Among 11 crystals that contain magnesium, we look for one with a band gap of 4.72 eV ± 0.20 eV. Candidates are calculated one by one with PBEsol+U in SIESTA. The geometries come from a prior relaxation with PBEsol.

Each candidate's mean atomic mass, known in advance, is given below.

```json
[
  {"candidate": "MgO (rock salt)", "mean atomic mass (u)": 20.2},
  {"candidate": "MgMnO3 (R-3)", "mean atomic mass (u)": 25.4},
  {"candidate": "MgTi2O5 (Cmcm)", "mean atomic mass (u)": 25.0},
  {"candidate": "MgTiS3 (R-3)", "mean atomic mass (u)": 33.7},
  {"candidate": "MgCr2O4 (I4_1/amd)", "mean atomic mass (u)": 27.5},
  {"candidate": "Mg2HfTiO6 (P4/mmm)", "mean atomic mass (u)": 37.1},
  {"candidate": "Mg2TaAlO6 (Fm-3m)", "mean atomic mass (u)": 35.3},
  {"candidate": "MgTiSe3 (R-3)", "mean atomic mass (u)": 61.8},
  {"candidate": "KMgF3 (cubic perovskite)", "mean atomic mass (u)": 24.1},
  {"candidate": "MgCoF4 (Cmmm)", "mean atomic mass (u)": 26.5},
  {"candidate": "Mg2SeSO8 (Amm2)", "mean atomic mass (u)": 24.0}
]
```

For crystals that contain magnesium, a higher mean atomic mass has mostly gone with a smaller band gap in earlier results, and the choice follows this.

Starting with Mg2TaAlO6, the calculation gives 1.67 eV. Since the value is too low, the next candidate has a lower mean atomic mass: MgO, with 20.2 u. Result: 4.62 eV. This matches the target of 4.72 eV, so this crystal is the one sought. The search ends after two runs.